**Locating the biaxial strain in the (10-10) plane that yields a desired density for SiC (wurtzite)**

For SiC (wurtzite), we vary the biaxial strain in the (10-10) plane until the density matches 3.17 g/cm³ to within 0.01 g/cm³, calculated with CHGNet 0.3.0 in the chgnet package. Runs can be carried out only at -1.5, -0.75, 0, +0.75 and +1.5 %, with no intermediate settings.

At +1.5 %, the initial calculation yields 3.12 g/cm³. The value obtained so far is too low. It is known that stretching a crystal usually lowers its density, so the search moves to 0 % and obtains 3.17 g/cm³. The search is complete after two runs, since this value matches the target within the tolerance.